Our goal here: a lattice parameter c of 5.347 Å for Mg2SiGeN4 (Pc), within 0.002 Å, by choosing the right share of Mg replaced by Zn. All runs are done with PET-MAD-S 1.6+D3(BJ) in UPET. Calculations are limited to this set: 0, 25, 50, 75 and 100 %.

At 100 %, our first calculation gives 5.314 Å. The first run used the setting at one end of the range, and its result was too low. That leaves only the settings on one side, so the next run uses 75 %, which gives 5.328 Å.

Drawing a straight line through the last two results, the target lies near 41 %. The nearest available setting, 50 %, gives 5.337 Å. From the last two runs, a linear estimate puts the target at roughly 22 %. We run at 25 %, as close as we can get, and obtain 5.347 Å. This value is close enough to the target, and we stop after four runs.